Task: among 8 crystals of space group Pmm2, find one with a band gap of 1.8 eV, within 0.1 eV. Each candidate is calculated separately with PBEsol in CP2K.

Before starting, look at the mean nearest-neighbour distance of the candidates, which earlier calculations provide:

```
candidate    mean nearest-neighbour distance (Å)
ZrHf3                                       3.12
ZrHf2SiO8                                   1.98
CoPdAsP                                     2.35
AlIn3SbAsP2                                 2.54
Al3InSbAsP2                                 2.47
Ge3SnTeSe2S                                 2.73
MgCdSeS                                     2.53
BaPbNCl                                     2.64
```

For crystals of space group Pmm2, the mean nearest-neighbour distance and the band gap mostly move in opposite directions in earlier results, with a larger mean nearest-neighbour distance going with a smaller band gap. The choice below follows this.

The first candidate is AlIn3SbAsP2, with a band gap of 0.2 eV.

Since the result is too low, we pick a crystal with a smaller mean nearest-neighbour distance, namely ZrHf2SiO8 (1.98 Å), and get 1.8 eV.

The search among the candidates therefore ends with this crystal, whose result lies within the tolerance.